The question addressed is which of 10 crystals of space group P-4m2 reaches a band gap of 1.861 eV, within 0.080 eV. The band gap is obtained candidate by candidate from HSE06 calculations in PySCF 2.15.1. Prior to these calculations, all structures were relaxed with PBE.

For all candidates, the mean atomic mass is available in advance, as shown below.

```
candidate	mean atomic mass (u)
Al2SbP	52
Zn2TeSe	84
AlGaIn2P4	56
In2SbAs	107
ZnSnSb2	107
ZnSnAs2	83
AlInBi2	140
SiSnC2	43
AlInP2	51
ZnSnP2	62
```

Since earlier results for crystals of space group P-4m2 show a smaller band gap mostly where the mean atomic mass is higher, the candidates are chosen with this in view.

Starting with ZnSnAs2, one obtains a band gap of 0.188 eV. As the result falls short of the target, the next candidate should have a lower mean atomic mass. SiSnC2, at 43 u, is chosen and yields 1.989 eV. The last two results, joined by a straight line, point to a mean atomic mass of about 46 u. Calculation for the nearest remaining candidate, AlInP2 with 51 u, returns 2.354 eV. The result for AlInP2 moved away from the target, contrary to the rule of thumb. The mean atomic mass is evidently not the only factor, and the search continues. Since the result is too high, the search moves to a higher mean atomic mass. The candidate ZnSnP2, whose mean atomic mass is 62 u, gives 1.159 eV. A linear estimate from the last two results places the target near a mean atomic mass of 56 u. The nearest remaining candidate is AlGaIn2P4, with 56 u, which yields 1.889 eV. The search among the crystals is therefore complete, with this crystal meeting the target of 1.861 eV.